At which biaxial strain in the (001) plane does the density of InN (zinc blende) come to 6.870 g/cm³, within 0.010 g/cm³? We answered this with r2SCAN calculations in GPAW 26.7.0. Only -4.5, -3, -1.5 and 0 % are available as settings for the runs.

The run at -4.5 % gives 7.127 g/cm³. The current result is too high. Because stretching a crystal usually lowers its density, the search moved to -1.5 %, which gave 6.938 g/cm³. The linear estimate is -0.4 %. The nearest setting we can use is 0 %. It gives 6.865 g/cm³. The search stops here, since the result matches 6.870 g/cm³ within the tolerance.

The table summarizes the runs described above in chronological order.

\begin{tabular}{lr}
\hline
strain (\%) & density (g/cm³) \\
\hline
-4.5 & 7.127 \\
-1.5 & 6.938 \\
0 & 6.865 \\
\hline
\end{tabular}